In this section, 13 crystals of space group Fm-3m were searched for one with a maximum zone-centre phonon frequency without LO shift of 744 cm⁻¹ to within 30 cm⁻¹. The runs were made one after another with PET-OMat-S in UPET 0.3.1. The volume per atom of each candidate was known from earlier calculations and is listed in the following table.

```
candidate  volume per atom (Å³)
TiZn3                      15.0
Li3Cd                      18.2
Fe3Pb                      14.6
Au3Sn                      19.8
HfZn3                      16.3
CaWPb2O6                   14.8
Cs2SnBr6                   39.8
CrMoSe6                    28.8
Pr2TiCdO6                  13.6
Ba2NiMoO6                  13.6
Ba2ScNbO6                  14.5
Au7Mo                      17.9
Ba2MgTeO6                  14.0
```

In choosing among the candidates, use was made of earlier results for crystals of space group Fm-3m: those with a larger volume per atom had mostly shown a lower maximum zone-centre phonon frequency without LO shift.

The first candidate was Li3Cd, whose maximum zone-centre phonon frequency without LO shift came out at 346 cm⁻¹.

Since the result was too low, the search moved to Pr2TiCdO6, a crystal with a smaller volume per atom of 13.6 Å³. Its value was 814 cm⁻¹.

A linear estimate from the last two results placed the target near a volume per atom of 14.3 Å³. The closest remaining candidate was Ba2ScNbO6, with 14.5 Å³, which gave 759 cm⁻¹.

The crystal examined last was accordingly the one being looked for.